The task is to identify which of 11 crystals that contain sodium reaches an elastic constant C33 of 153.0 GPa within 9.0 GPa. Calculations with PBEsol in the unnamed plane-wave code treat one candidate at a time. Earlier calculations provide the volume per atom for all candidates. These values are collected below.

```
candidate   structure  volume per atom (Å³)
Na2Ag2TeSe     P4/nmm                23.005
NaLaSn2O6      P4/mmm                13.185
KNa2AuO2         I4mm                18.144
NaZnP          P6_3mc                21.961
NaLi4F5        I4/mmm                 9.140
Na2BeSnS4         I-4                22.085
Na3CrI6         P-31c                35.432
NaTaO2       P6_3/mmc                10.786
ThNa2F6         P-62m                13.104
KNaAl2Te4        I422                29.582
NaInRe2O8         I-4                15.646
```

Among crystals that contain sodium, a larger volume per atom mostly goes with a smaller value of elastic constant C33, according to earlier results. The search makes use of this.

The search starts with NaZnP, whose elastic constant C33 comes out as 55.8 GPa.

The result lies below the target. The search therefore moves to ThNa2F6, whose volume per atom is smaller at 13.104 Å³, and obtains 150.3 GPa.

The crystal therefore meets the requirement, and no further candidate is examined.